**Worked example: tuning the density of LaYHf2O7 (Imma) through the biaxial strain in the (100) plane**

Problem: at which biaxial strain in the (100) plane does the density of LaYHf2O7 (Imma) reach 7.715 g/cm³, within 0.009 g/cm³? We answer this with SevenNet-l3i5 calculations in SevenNet. Calculations are available only at the following settings: -1, -0.5, 0, +0.5 and +1 %.

At +0.5 %, the first result is 7.573 g/cm³. So far the result is too low. We know that stretching a crystal usually lowers its density. Following that, the next run uses -0.5 % and yields 7.665 g/cm³. The linear estimate from the last two runs is about -1.04 %. Taking the nearest setting, -1 %, we find 7.711 g/cm³. Here the result meets the target within the tolerance, and the search is complete after three runs.